To find at which biaxial strain in the (0001) plane the volume per atom of Fe3SiSn (R3m) comes to 14.8 Å³, within 0.1 Å³, we ran calculations with PET-OMat-S in UPET. The available settings are limited to -1, 0, +1 and +2 %, and no runs are possible between or beyond them.

A first run at 0 % gives 14.4 Å³.

So far the result is too low. It is known that stretching a crystal usually gives it more volume, and this points to +2 % as the next setting. That run gives 14.8 Å³. That result is close enough to 14.8 Å³, and the search stops.